Search over the biaxial strain in the (0001) plane for HfW3C2 (P6_3/mmc), target strain normal to the plane -1.0 %, tolerance 0.2 %. Method WC, program GPAW 26.7.0. Available settings for the runs: -2, -1, +1 and +2 %. No other values can be run.

Initial setting -2 %. Result: 1.8 %. So far the value is too high. The next run uses +1 %, chosen because a crystal that is stretched in a plane usually gets thinner across it. It gives -1.0 %. That meets the target -1.0 % within tolerance. Search stopped after two runs.